Goal: the biaxial strain in the (0001) plane where LiRh (WC type)'s volume per atom comes to 11.972 Å³, within 0.030 Å³. Calculations are done with LDA in SIESTA. Runs are possible only at -3, -2, -1 and 0 %.

Start at 0 %. The result is 12.610 Å³. The current value is too high. Physics tells us that stretching a crystal usually gives it more volume. This points to -1 %, which gives 12.398 Å³. Draw a straight line through the last two results. It meets the target near -3.0 %. So the next run is at -3 %, which gives 11.974 Å³. That is close enough. The search took three runs.